Determination of the thickness of a film with (10-10) faces at which InP (wurtzite) attains a specified band gap

The aim is a band gap of 0.85 eV (tolerance 0.04 eV) for InP (wurtzite), to be reached by adjusting the thickness of a film with (10-10) faces. All runs are carried out with VASP at the PBE level. Runs are limited to the following settings: 3.6, 7.3, 10.9 and 14.6 Å.

At 7.3 Å, a value of 1.17 eV is obtained.

This is too high. Since one run does not show which direction to take, a second run is made at 14.6 Å, giving 0.85 eV.

The target of 0.85 eV is thus reached within the tolerance, and the search ends here.